Among 11 crystals of space group Cm, one with a formation energy of -2.525 eV/atom is sought. The tolerance is 0.090 eV/atom. Candidates are calculated one after the other with PBEsol in VASP 6.6.1.

The table below shows the mean nearest-neighbour distance for each candidate. These values come from earlier calculations.

| candidate | mean nearest-neighbour distance (Å) |
|---|---|
| Al3BiO6 | 1.87 |
| Sc4HfSi2GeO14 | 1.79 |
| Li4SiGeO6 | 1.76 |
| GeSnSb4Se8 | 2.68 |
| Si7GeSn2C2 | 2.13 |
| In6As5P | 2.60 |
| HfCdO3 | 2.10 |
| Y3Al3Ga2N8 | 2.13 |
| Ta2W3MoC6 | 2.20 |
| Ga2In4As5P | 2.53 |
| Zn4TeSe2S | 2.40 |

The candidates are crystals of space group Cm. For such crystals of space group Cm, earlier results link a larger mean nearest-neighbour distance with a higher formation energy in most cases. The choice relies on this link. First candidate: In6As5P. The calculation gives -0.194 eV/atom. This lies above the target. The search moves to a smaller mean nearest-neighbour distance. The candidate is HfCdO3 (2.10 Å), and it gives -2.526 eV/atom. The match is found. The search ends here, after two runs.